Calculations with PET-OMat-S, performed in UPET 0.3.1, are used to locate the share of Ti replaced by Hf at which TiTe (WC type) has a volume per atom of 23.68 Å³, within 0.10 Å³. Calculations are available only at the following settings: 0, 33.3, 50, 83.3 and 100 %.

A first calculation at 50 % yields 22.65 Å³.

The value falls short of the target. Since one point alone gives no direction, a further run follows at 0 %, yielding 21.41 Å³.

The last step went the wrong way, so the next run is at 83.3 %, on the other side. It gives 23.28 Å³.

That moved in the right direction, though not sufficiently. Continuing to 100 % yields 23.62 Å³.

With this result inside the tolerance, the search is complete after four runs.